Tuning the density of ZrNb3Mo2N6 (P3m1) by biaxial strain in the (0001) plane

The aim was to find the biaxial strain in the (0001) plane at which ZrNb3Mo2N6 (P3m1) attained a density of 8.4 g/cm³ within 0.1 g/cm³. Calculations were performed with PBE in VASP 6.6.1. Only the settings -1.2, 0, +1.2 and +2.4 % were available for the calculations.

The first run, at 0 %, gave 8.2 g/cm³. Because stretching a crystal usually lowers its density and the last result was too low, the search proceeded to −1.2 %. This run gave 8.4 g/cm³. The target of 8.4 g/cm³ was thus met within the tolerance, and no further runs were made.